### Tuning of the density of GeSb2Te4 (I-4m2) by pressure

At which pressure does the density of GeSb2Te4 (I-4m2) come to 6.193 g/cm³, within 0.010 g/cm³? This is answered by PET-OMat-S calculations carried out in UPET. Calculations can be carried out only at 0, 0.5, 1, 1.5 and 2 GPa.

A first run is made at 0 GPa, giving 6.043 g/cm³.

It is known that pressure raises the density. With the current value too low, 1 GPa was therefore chosen next, and 6.189 g/cm³ was obtained.

The target of 6.193 g/cm³ is thus met within the tolerance, and the search is concluded after two runs.